Using Quantum ESPRESSO with PBEsol, we search for the thickness of a film with (100) faces that brings the electron affinity of WO3 (P4/ncc) to 7.12 eV within 0.09 eV. Runs can be carried out only at 5.3, 7.9, 10.5 and 13.2 Å, with no intermediate settings.

The first run, at 5.3 Å, gives 5.66 eV. The first run used a setting at one end of the available range and gave a value below the target, so only settings on one side remain. The next run, at 10.5 Å, gives 7.10 eV. No further adjustment is required, as this result meets the tolerance.